Identification among crystals of space group P3m1 that contain antimony of a crystal with a given elastic constant C12

From a set of 12 crystals of space group P3m1 that contain antimony, a crystal with an elastic constant C12 of 31.0 GPa (tolerance 0.7 GPa) is sought. The calculations are carried out with PET-MAD-S 1.6+D3(BJ) in UPET, for one candidate at a time.

Previous calculations give the following values of the formation energy for the candidates.

```
candidate   formation energy (eV/atom)
AlGa2InSb4                      -0.189
Ga7InSb8                        -0.192
CuBiSbCl                        -0.218
Ga2InSbAs2                      -0.272
GaIn2SbP2                       -0.280
Mg3SbP                          -0.609
AlInSbAs                        -0.309
AlGa2Sb3                        -0.216
Sb2Te2S                         -0.192
GaInSb2                         -0.175
In3SbAsP                        -0.273
Ga2InSb3                        -0.181
```

Previous results for crystals of space group P3m1 that contain antimony suggest that the elastic constant C12 is mostly lower when the formation energy is higher, and the candidates are chosen accordingly. For the first candidate, Mg3SbP, the calculation yields 53.7 GPa. That is too high, so the next candidate has a higher formation energy: In3SbAsP, at -0.273 eV/atom. It gives 39.0 GPa. With the value too high, GaInSb2 is chosen next for its higher formation energy of -0.175 eV/atom. The calculation returns 31.5 GPa. This is close enough to the target of 31.0 GPa, and the search concludes with this crystal after three runs.